Screening crystals of space group I4mm that contain nitrogen for a target density of states near the Fermi level

We sought, among 12 crystals of space group I4mm that contain nitrogen, a crystal with a density of states near the Fermi level of 0.26 states/eV per atom to within 0.02 states/eV per atom. Candidates were calculated one after another with PBE using VASP. The following table gives the volume per atom of the candidates, taken from earlier calculations.

| candidate | volume per atom (Å³) |
|---|---|
| Fe2NiNO | 10.231 |
| Zr2V3C2N3 | 10.534 |
| Hf2Nb2MoN5 | 11.082 |
| HfNb2CN2 | 11.338 |
| ZrHf2C2N | 12.426 |
| HfTi2CN2 | 10.620 |
| Nb3RuCN2 | 11.858 |
| TiNb2CN2 | 10.616 |
| Zr2Ta3C2N3 | 11.568 |
| Hf2NbC2N | 11.836 |
| Zr2HfCN2 | 12.293 |
| Zr2Nb3C2N3 | 11.596 |

Earlier results for crystals of space group I4mm that contain nitrogen show that those with a larger volume per atom mostly have a lower density of states near the Fermi level. This trend was used to guide the choice among the candidates.

1. The calculation for HfTi2CN2, taken first, gives 0.33 states/eV per atom.
2. Since the result is too high, Hf2Nb2MoN5, whose volume per atom is larger at 11.082 Å³, was calculated next, giving 0.41 states/eV per atom.
3. The outcome for Hf2Nb2MoN5 does not follow the rule of thumb, suggesting that the volume per atom accounts for only part of the variation. As the result exceeds the target, we turned to a crystal with a larger volume per atom, namely Zr2Nb3C2N3 (11.596 Å³), which yields 0.38 states/eV per atom.
4. With the value above the target, the search moved to Nb3RuCN2, a crystal with a larger volume per atom (11.858 Å³), which gives 0.60 states/eV per atom.
5. The value for Nb3RuCN2 departs further from the target, against the expected trend, so the volume per atom evidently does not determine the outcome alone. To lower the result, we selected a crystal with a larger volume per atom: ZrHf2C2N, at 12.426 Å³. Its calculation yields 0.21 states/eV per atom.
6. Fitting a straight line to the last two points, the target corresponds to a volume per atom near 12.353 Å³. Zr2HfCN2, at 12.293 Å³, is the nearest candidate left and yields 0.26 states/eV per atom.

The result lies within the tolerance, and this crystal is therefore the one sought.